Choosing the biaxial strain in the (001) plane that gives Ti4CN3 (Cmmm) a target strain normal to the plane

We want the biaxial strain in the (001) plane that brings the strain normal to the plane of Ti4CN3 (Cmmm) to 2.1 %, with a tolerance of 0.2 %. To find it, we run calculations with CHGNet 0.3.0 in the chgnet package at several settings. Only the settings -2, -1, +1 and +2 % are open to us, so we work with these.

Our first try is at +2 %, and it comes out at -2.2 %. The current value is too low, and a crystal that is stretched in a plane usually gets thinner across it. Both together point to +1 % as the next setting. Running it gives -1.2 %. A straight line through the last two runs reaches the target at about -2.3 %. The nearest available setting is -2 %, and it gives 2.2 %. This meets the target of 2.1 % within the tolerance, which took three runs in all.